The aim is to determine at which number of layers the band gap of SnSe (Pnma) reaches 0.73 eV, within 0.01 eV. This is addressed with calculations at the rev-vdW-DF2 level in VASP. Calculations are available only at 1, 2, 3 and 4 layers.

Initially, a run is made at 2 layers. It returns 0.79 eV.

The value is higher than the target. To establish which way to proceed, a second calculation is performed at 1 layer, which yields 0.92 eV.

The result moved the wrong way. A run at 3 layers, on the opposite side, gives 0.73 eV.

This meets the target of 0.73 eV. The search ends at 3 layers, with 0.73 eV, after three runs.

The runs described above are listed below in the order in which they were carried out.

| layers | band gap (eV) |
|---|---|
| 2 | 0.79 |
| 1 | 0.92 |
| 3 | 0.73 |